Finding the strain along [100] under uniaxial stress that gives Si4GeSn3 (Cm) a chosen uniaxial stress

For Si4GeSn3 (Cm), the task is to find the strain along [100] under uniaxial stress at which the uniaxial stress equals 2.00 GPa to within 0.20 GPa. The runs below are PET-MAD-S 1.6 calculations done in UPET 0.3.1. Keep in mind that the settings are fixed in advance. Only -2, -1, +1 and +2 % can be used.

The search begins with a run at −2 %, which gives −1.85 GPa. At this point the value is too low. It is known that more stretching needs more tensile stress, so the search moves to −1 %. The result there is −0.90 GPa.

From the last two runs, a linear estimate gives about +2.1 %. The run at +2 %, the nearest setting available, yields 1.90 GPa. At +2 %, with 1.90 GPa, the 2.00 GPa target is met after three runs.

All runs described so far are summarised below, in the order in which they were performed.

```
strain (%)	uniaxial stress (GPa)
-2	-1.85
-1	-0.90
2	1.90
```